Among 10 crystals of space group Cm, find one with a minimum direct gap of 2.60 eV to within 0.08 eV. Each candidate needs its own revPBE calculation in GPAW 26.7.0. The calculations used structures already relaxed with a different method, PBE. For each candidate we already have the mean atomic mass:

```
candidate   mean atomic mass (u)
Ge2Sn2Te3S                   100
AlGaInP3                      51
AlIn3As2P2                    73
LaLuTa2S8                     78
Ca3Ti2SnO9                    32
AlGaIn2N4                     48
AlGa3O6                       33
Al5GaP6                       33
Ga6SbAsP4                     62
Sc2In3BN6                     44
```

For crystals of space group Cm, earlier results link mean atomic mass and minimum direct gap. Where the mean atomic mass is higher, the minimum direct gap is mostly smaller. That steers the search.

Start with Ge2Sn2Te3S. The calculated minimum direct gap is 0.51 eV. Too low. The next candidate should have a lower mean atomic mass. We take AlGaIn2N4 (48 u), which gives 0.77 eV. The result is below the target. We move to Ca3Ti2SnO9, with a lower mean atomic mass of 32 u. Its result is 3.02 eV. Too high. The next candidate should have a higher mean atomic mass. We take Sc2In3BN6 (44 u), which gives 1.03 eV. This is below the target. Next comes AlGa3O6, whose mean atomic mass is lower: 33 u. It gives 2.57 eV. This crystal meets the target of 2.60 eV. The search is complete.